The aim is to find the biaxial strain in the (0001) plane at which Ru (hcp) has a density of 12.42 g/cm³, to within 0.02 g/cm³. Calculations were carried out with EAM in LAMMPS. Results can be obtained at -1, -0.5, 0, +0.5 and +1 %, but not at intermediate or further settings.

The first run, at 0 %, gives 12.36 g/cm³. So far the value is too low. It is known that stretching a crystal usually lowers its density. The search therefore continues with −1 %, and the result is 12.49 g/cm³. According to a straight line through the last two values, the target should be met at roughly −0.46 %. The run at −0.5 %, the nearest setting available, gives 12.43 g/cm³. This value meets the target within the tolerance, and the search is therefore complete.